Using r2SCAN in VASP, we look for the share of Si replaced by In at which the lattice parameter c of Si5Ge7 (Cm) comes to 9.64 Å, with a tolerance of 0.01 Å. We can only run the calculations at 0, 6.67, 10 and 20 %.

We begin with a run at 6.67 %, which gives 9.44 Å.

We are below the target but cannot yet tell which way to go, so we run at 10 % as well. This gives 9.51 Å.

Drawing a straight line through the last two results, we place the target at about 16.2 %. At 20 %, the nearest setting we can use, the result is 9.65 Å.

The result falls within the tolerance, so no further run is needed.